I want the Fermi velocity of AlCu (WC type) to come to 8.42 ×10⁵ m/s, within 0.02 ×10⁵ m/s, and I search for the strain along [1-100] under uniaxial stress that achieves this with PBEsol calculations in SIESTA 5.4.2. I can only run the calculations at -1, 0, +1 and +2 %, so the answer must be picked from these settings.

Starting at 0 %, I obtain 8.19 ×10⁵ m/s.

Too low, but from one point I do not know which way to move. A second run at +2 % gives 8.42 ×10⁵ m/s. Close enough: the search finishes here, after two runs in total.